Finding the biaxial strain in the (001) plane that gives GeSnO4 (P2_1/c) a target band gap

This section searches for the biaxial strain in the (001) plane at which GeSnO4 (P2_1/c) has a band gap of 2.15 eV, within 0.04 eV. The runs use HSE06@PBE in GPAW. All structures were first relaxed with PBEsol, and these relaxed structures were used here. No values are stored for settings other than -1.6, -0.8, 0, +0.8 and +1.6 %.

The first run, at 0 %, gives 2.52 eV. The value is above the target. With only one run, the direction is not yet known, so +0.8 % is tried next and gives 2.33 eV. A linear estimate from the previous two runs gives about +1.56 %. Next comes +1.6 %, the nearest available setting, with 2.14 eV. Since this lies within the tolerance of the target, no further runs are needed.

For reference, the runs described above appear in the following table in the sequence in which they were performed.

| strain (%) | band gap (eV) |
|---|---|
| 0 | 2.52 |
| 0.8 | 2.33 |
| 1.6 | 2.14 |